At which biaxial strain in the (0001) plane does the minimum optical phonon frequency of MoB2 (P6/mmm) reach 261 cm⁻¹, within 1 cm⁻¹? We answer this with BLYP calculations in Quantum ESPRESSO. We can run the calculation at -3, -2, -1 and 0 %, but not at any other setting.

We start at 0 % and obtain 239 cm⁻¹.

Run one was made at the edge of the available settings. Its value was too low, which leaves settings on one side only. Setting −1 % comes next and gives 244 cm⁻¹.

The last step went the right way but not far enough, so we continue to −2 %. It gives 250 cm⁻¹.

A straight line through the last two runs reaches the target at about −3.8 %. The nearest available setting is −3 %, which gives 261 cm⁻¹.

The result is close enough to 261 cm⁻¹, and no further runs are needed.

Every run described above appears in the following table, in order of execution.

| strain (%) | min. optical phonon at Γ (cm⁻¹) |
|---|---|
| 0 | 239 |
| −1 | 244 |
| −2 | 250 |
| −3 | 261 |